For Zn2Si (antifluorite), we searched for the biaxial strain in the (001) plane at which the mean nearest-neighbour distance equals 2.584 Å to within 0.002 Å, using HSE12s as implemented in the unnamed plane-wave code. Runs could be performed only at -2, -1, 0, +1 and +2 %.

We started at +1 %, which gives 2.576 Å. At this point the value is too low. It is known that stretching a crystal usually moves its atoms apart. Following this, we chose +2 %, which gives 2.583 Å. The result falls within the tolerance, which completes the search after two runs.